**Searching among crystals that contain nitrogen for a chosen maximum zone-centre phonon frequency without LO shift**

The task is to pick out, from 13 crystals that contain nitrogen, one that has a maximum zone-centre phonon frequency without LO shift of 598.16 cm⁻¹ within 10.00 cm⁻¹. We calculate the maximum zone-centre phonon frequency without LO shift for a single candidate at a time with PET-MAD-S 1.6, run in UPET.

We can draw on earlier calculations here, since they give the mean nearest-neighbour distance of every candidate. The table that follows summarizes them.

```
candidate,mean nearest-neighbour distance (Å)
AlGaIn2N4 (Cm),1.9654
Ti2V2CN3 (Pmm2),2.0640
YGa2InN4 (I-4m2),2.0697
Al5Sb2AsN2 (C2),2.1265
Si5GeN8 (Pm),1.7367
AlGa4AsN6 (P3m1),1.9389
In2AsN (R3m),2.2901
Hf3Ge3N8 (Imm2),1.9587
HfTiN (Cmmm),2.1290
YSc2Al2N5 (I4mm),2.0724
Hf2VCN2 (P3m1),2.1768
Zr2HfCN2 (I4/mmm),2.2859
Nb3Mo5N8 (Cm),2.1726
```

Earlier results for crystals that contain nitrogen show that those with a larger mean nearest-neighbour distance mostly have a lower maximum zone-centre phonon frequency without LO shift, and we can use this to guide our choice.

A first calculation for Al5Sb2AsN2 gives 618.33 cm⁻¹. To bring the value down toward the target, we pick a crystal with a larger mean nearest-neighbour distance, namely HfTiN with 2.1290 Å. It yields 601.74 cm⁻¹. So this is the crystal we were looking for, with a result close enough to 598.16 cm⁻¹. The search took two runs.